The goal is a volume per atom of 22.616 Å³ for BaSrCd4Si4 (Cm), within 0.050 Å³. We change the biaxial strain in the (001) plane and calculate the volume per atom with PBEsol, using Quantum ESPRESSO 7.5. The available settings are 0, +1, +2 and +3 %. No other values can be used.

Run 1 is at +1 %. We get 22.960 Å³. The value so far is too high. Since stretching a crystal usually gives it more volume, we move to 0 %. It gives 22.641 Å³. This is within the tolerance, so the search ends.